### Young's modulus screening of crystals of space group Cm that contain arsenic against a target value

Using SevenNet 0.13.0 with SevenNet-l3i5, the Young's modulus is calculated for candidates from 11 crystals of space group Cm that contain arsenic, one at a time, until one reaches 48 GPa within 2 GPa. Earlier calculations give the following values of formation energy for the candidates.

```
candidate      formation energy (eV/atom)
AlGa2InSb2As2                      -0.237
AlGa2InSb3As                       -0.174
Al7SbAs2P4                         -0.511
BiSb5As6                            0.042
Ga7SbAs2P4                         -0.341
AlGa4SbAs2P2                       -0.350
Al3SbAs2                           -0.360
Ga4In2As5P                         -0.310
In7SbAs2P4                         -0.209
AlGa2InSb2AsP                      -0.247
Al3Ga3AsP5                         -0.515
```

For crystals of space group Cm that contain arsenic, previous results indicate that the Young's modulus is mostly lower where the formation energy is higher, and the search makes use of this. A first calculation, for AlGa4SbAs2P2, returns 84 GPa. With the value above the target, a candidate with a higher formation energy is needed, and BiSb5As6 (0.042 eV/atom) gives 32 GPa. The result lies below the target. The next choice, AlGa2InSb3As, has a lower formation energy of -0.174 eV/atom and gives 47 GPa. With this the search is complete after three runs: this is the crystal required.